# Searching crystals of space group C2/m for a target formation energy

Sought: a crystal among 9 crystals of space group C2/m with a formation energy of -2.94 eV/atom, to within 0.10 eV/atom. Calculations use r2SCAN+rVV10 in the unnamed plane-wave code, one candidate after another.

From earlier calculations, the volume per atom of every candidate is already known.

```
candidate  volume per atom (Å³)
Al2O3                       9.3
Ti2MoSe6                   21.2
Sb4Te3S3                   29.3
W2S3O3                     20.4
Bi4Te3S3                   31.4
As4Te3S3                   24.9
Ti3NbMn4                   13.2
Mg4HfSnO8                  11.5
PdGeS3                     21.4
```

Among crystals of space group C2/m, a larger volume per atom mostly goes with a higher formation energy, according to earlier results. The choice of candidate follows this. Bi4Te3S3 comes first. Its formation energy is -0.33 eV/atom. Since the value is too high, Mg4HfSnO8 follows, with its smaller volume per atom of 11.5 Å³. The result is -2.92 eV/atom. This crystal is the one that was looked for, so the search ends here.